Target: ionisation energy of 6.9 eV, within 0.1 eV, among 14 films that contain silicon. Method r2SCAN+rVV10, program VASP, one candidate per run. Relaxation of the structures had been done with r2SCAN in advance. Values of band gap for the candidates are known from earlier calculations and are given in the following table.

```
candidate,crystal structure,film,band gap (eV)
SiGe2C(11-20),P3m1,7.1 Å,0.27
SiGe(110),zinc blende,"5.9 Å, H-capped",1.76
MgSiN2(11-20),R-3m,5.7 Å,2.68
SiGe2(100),Imma,"7.9 Å, H-capped",1.42
SiC(100),Pmma,9.0 Å,0.32
Si5Sn(010),Imm2,"17.8 Å, H-capped",0.69
SiSn(11-20),wurtzite,"6.3 Å, H-capped",2.21
Si2GeSnC2(010),Cm,6.9 Å,0.35
SiGeSn(11-20),P3m1,"8.3 Å, H-capped",1.28
ZnSiN2(11-20),P3m1,9.1 Å,1.37
SiO2(100),I4_1/amd,7.0 Å,5.21
ZrSiO4(110),I4_1/amd,9.4 Å,4.71
MgSiO3(11-20),R3c,7.3 Å,4.29
MgSiAs2(110),I-42d,8.4 Å,1.09
```

Previous results show that, for films that contain silicon, the band gaps and ionisation energies mostly rise together: a larger band gap goes with a higher ionisation energy. The choice was made accordingly. The search begins with SiGe2(100), which gives 4.6 eV. Too low. Next is ZrSiO4(110), whose band gap is larger (4.71 eV). Result: 8.2 eV. This is too high, so a crystal with a smaller band gap is taken next: MgSiN2(11-20), with 2.68 eV. It gives 4.9 eV. By the linear estimate, the band gap should be about 3.91 eV. Nearest among the remaining crystals: MgSiO3(11-20), 4.29 eV, giving 6.9 eV. The crystal sought is therefore this one. No further candidates were examined.